## Screening films that contain aluminium by minimum direct gap

Calculations with LDA in VASP search 9 films that contain aluminium for a minimum direct gap of 1.639 eV, within 0.050 eV, one candidate at a time.

For each candidate, earlier calculations already provide the mean nearest-neighbour distance. The following table summarises these values.

| candidate | crystal structure | film | mean nearest-neighbour distance (Å) |
|---|---|---|---|
| AlGaO3(001) | C2/m | 5.5 Å | 1.8938 |
| Al2InSb2As(100) | I-4m2 | 8.6 Å | 2.5726 |
| GaAlSb2(11-20) | R3m | 4.3 Å | 2.5921 |
| GaAl3As4(010) | Cm | 9.9 Å | 2.4174 |
| Al5AsP4(11-20) | R3m | 3.9 Å | 2.2938 |
| Al2Ga2InP5(100) | Imm2 | 3.9 Å | 2.2957 |
| AlGaPN(11-20) | P3m1 | 5.2 Å | 2.0127 |
| Al2Ga2In2As5N(11-20) | – | 8 Å, N at the surface | 2.2783 |
| Al3BAs4(11-20) | R3m | 3.8 Å | 2.2288 |

The choice follows a trend from earlier results for films that contain aluminium: those with a larger mean nearest-neighbour distance mostly have a smaller minimum direct gap. The first candidate is Al5AsP4(11-20), and its minimum direct gap is 2.191 eV. To bring the result down, the next candidate is Al2InSb2As(100), whose mean nearest-neighbour distance of 2.5726 Å is larger. It gives 0.656 eV. The last two results, joined by a straight line, reach the target at a mean nearest-neighbour distance of about 2.3941 Å. Next comes GaAl3As4(010), the closest left at 2.4174 Å, which gives 1.607 eV. With this result, the search has found the crystal it looks for.